Which of 13 crystals that contain silicon has a density of states near the Fermi level of 0.13 states/eV per atom, to within 0.02 states/eV per atom? To answer this, the density of states near the Fermi level is calculated with rev-vdW-DF2 in VASP 6.6.1 for one candidate at a time. The mean nearest-neighbour distance of each candidate is known from earlier calculations and is listed below.

| candidate | structure | mean nearest-neighbour distance (Å) |
|---|---|---|
| SiSbBr | P3m1 | 2.7533 |
| Si3C2 | Imm2 | 1.9701 |
| Si2GeSnC2 | P3m1 | 2.0525 |
| ZrSi4Ge2C3 | Imm2 | 2.0257 |
| SiSn4C3 | P3m1 | 2.1991 |
| Nb3Ru3Si2GeSn | Pm | 2.4802 |
| Zr2Si3GeC4 | P3m1 | 2.0381 |
| Zr2Si3Sn2C3 | R3m | 2.1928 |
| Si5Pb3 | P3m1 | 2.4940 |
| PtSiSnC | R3m | 2.1176 |
| NbSiC2 | P-3m1 | 2.0197 |
| Nb3Ir3Si2GeSn | Pm | 2.5056 |
| HfTi2TaSi4 | Pmmm | 2.6143 |

For crystals that contain silicon, earlier results suggest that a larger mean nearest-neighbour distance usually accompanies a higher density of states near the Fermi level, and the candidates are chosen with this in mind.

Zr2Si3GeC4 is calculated first and gives 0.17 states/eV per atom. To lower the result, the search moves to a smaller mean nearest-neighbour distance, selecting NbSiC2 (2.0197 Å). The value obtained is 0.19 states/eV per atom. The outcome for NbSiC2 runs against the guiding tendency and takes the value further from the target. The mean nearest-neighbour distance is therefore an imperfect guide, and the search goes on. Being too high, this value points to a crystal with a smaller mean nearest-neighbour distance. Si3C2, with 1.9701 Å, is calculated next and gives 0.14 states/eV per atom. With this value, the crystal meets the target of 0.13 states/eV per atom and the search is complete after three runs.